We want to find which of 10 crystals of space group R-3m has a maximum zone-centre phonon frequency without LO shift of 551 cm⁻¹, within 20 cm⁻¹. We calculate the maximum zone-centre phonon frequency without LO shift for one candidate at a time with PET-MAD-S 1.6+D3(BJ) in UPET 0.3.1. Earlier calculations give the volume per atom of each candidate, as listed below.

| candidate | volume per atom (Å³) |
|---|---|
| K4HgAs2 | 37.0 |
| Sb2Te2Se | 31.1 |
| K4CdAs2 | 37.3 |
| YAlN2 | 11.2 |
| Bi2S3 | 26.0 |
| LiBiBr4 | 27.7 |
| NaScO2 | 11.4 |
| K4ZnAs2 | 35.2 |
| Zr3Si3N8 | 10.8 |
| NaCoO2 | 9.2 |

Earlier results for crystals of space group R-3m show that those with a larger volume per atom mostly have a lower maximum zone-centre phonon frequency without LO shift. I use this to guide the choice.

For the first candidate, LiBiBr4, we obtain 228 cm⁻¹. This is below the target, so we pick a crystal with a smaller volume per atom next: YAlN2, with a volume per atom of 11.2 Å³. It gives 681 cm⁻¹. Because the result is too high, we move to a larger volume per atom and choose NaScO2 (11.4 Å³). Its result is 540 cm⁻¹. The search stops here, after three runs, because this crystal meets the target closely enough.